Among 11 crystals that contain silicon, the aim is to find one whose band gap equals 1.01 eV to within 0.20 eV. Candidates are calculated one after another with MS2 in GPAW. The crystal structures used in these calculations had previously been relaxed with PBE.

The table below lists each candidate together with its mean atomic mass, which is known beforehand.

\begin{tabular}{lrr}
\hline
candidate & structure & mean atomic mass (u) \\
\hline
NbSiC2 & P3m1 & 36.3 \\
RuMoSiGe & Pmm2 & 74.4 \\
SiPbC2 & P-4m2 & 64.8 \\
Si5SnC6 & Cm & 27.6 \\
SiO2 & P6\_222 & 20.0 \\
GeSiC2 & I-42d & 31.2 \\
TiSiO4 & Cmmm & 23.3 \\
ZrHfSiGeO8 & I-4m2 & 41.5 \\
TaNbSiC & P4/mmm & 78.5 \\
CoSi & P2\_13 & 43.5 \\
ZrHfTiSiO8 & I-4m2 & 39.5 \\
\hline
\end{tabular}

Among crystals that contain silicon, a higher mean atomic mass mostly goes with a smaller value of band gap, according to earlier results. The search makes use of this.

The first candidate is GeSiC2, with a band gap of 1.75 eV.

Too high a value calls for a higher mean atomic mass, so ZrHfTiSiO8 (39.5 u) follows. It gives 4.08 eV.

The result for ZrHfTiSiO8 moved away from the target, against the rule of thumb, so the mean atomic mass does not account for everything. The search continues. To bring the value down, the next candidate is RuMoSiGe, with a higher mean atomic mass of 74.4 u. Its result is 0.00 eV.

A straight line through the last two results places the target at a mean atomic mass of about 65.8 u. Of the remaining candidates, SiPbC2 comes closest with 64.8 u, and it gives 1.08 eV.

This crystal fulfils the condition, which concludes the search.